### Search among films that contain cadmium by surface energy

A surface energy of 0.328 J/m², within 0.020 J/m², is the target for a search among 11 films that contain cadmium. Each candidate is calculated in turn with MACE-MPA-0 in MACE.

Values of mean nearest-neighbour distance from earlier calculations are available for all candidates. They are given below.

| candidate | crystal structure | film | mean nearest-neighbour distance (Å) |
|---|---|---|---|
| CdGeN2(11-20) | P3m1 | 8.2 Å | 1.936 |
| CdGeAs2(110) | I-42d | 4.2 Å | 2.490 |
| Zn2CdO3(11-20) | P3m1 | 6.7 Å | 1.972 |
| HfCdAs2O8(100) | I-4m2 | 3.4 Å | 1.820 |
| CdSn2Te2Se(010) | P2_1/m | 4.4 Å | 2.829 |
| CdSnO3(0001) | R-3 | 5.0 Å | 2.099 |
| SrCd2SbP(11-20) | P3m1 | 4.5 Å | 2.762 |
| Zn3CdHg2Se6(010) | Cm | 12.7 Å | 2.515 |
| Mg2ZnCdO4(110) | P4mm | 8.8 Å | 2.093 |
| Cd4Te3Se(010) | Cm | 4.6 Å | 2.708 |
| Cd3Se2S(10-10) | P-3m1 | 10.2 Å | 2.595 |

Among films that contain cadmium, a larger mean nearest-neighbour distance has mostly gone with a lower surface energy in earlier results. The choice of candidate is guided by this. A value of 0.665 J/m² is calculated for the first candidate, CdGeN2(11-20). As the last value lies above the target, Zn3CdHg2Se6(010), with a larger mean nearest-neighbour distance of 2.515 Å, follows. It yields 0.156 J/m². As the last value lies below the target, CdSnO3(0001), with a smaller mean nearest-neighbour distance of 2.099 Å, follows. It yields 0.601 J/m². With the result too high, CdGeAs2(110) is calculated next, as its mean nearest-neighbour distance of 2.490 Å is larger. The value obtained is 0.409 J/m². From the results so far and the rule guiding the search, a mean nearest-neighbour distance between 2.490 Å and 2.515 Å is indicated for the wanted crystal. No untried candidate falls in this range, and the search is ended after four runs. The closest result was obtained for CdGeAs2(110), with 0.409 J/m².